At which pressure does the lattice parameter a of Sr3SiS (P3m1) reach 4.6819 Å, within 0.0070 Å? Calculations with PBEsol in the unnamed code answer this. Sampling is restricted to 0, 1, 2 and 4 GPa, with nothing in between.

A first calculation at 0 GPa returns 4.8330 Å. So far the result is too high. Because pressure usually shortens the lattice parameters, the search turns to 1 GPa. The run there gives 4.7844 Å.

By a linear estimate, the target lies at about 3.1 GPa. Running at the nearest setting, 4 GPa, yields 4.6855 Å. This falls within the tolerance, so the search for 4.6819 Å ends with three runs.